**Strain along [001] under uniaxial stress and the volume per atom of AlFe (CsCl type)**

Calculations with PBEsol in VASP 6.6.1 were run to find the strain along [001] under uniaxial stress that brings the volume per atom of AlFe (CsCl type) to 11.49 Å³, within 0.01 Å³. Only the following settings are available for the runs: -2, -1, 0, +1 and +2 %.

The search begins at 0 %, which gives 11.53 Å³.

So far the value is too high. Since stretching a crystal usually gives it more volume, the next setting lies on the side that corrects this, and -1 % gives 11.49 Å³. Since the result falls within the tolerance of the target, the search ends.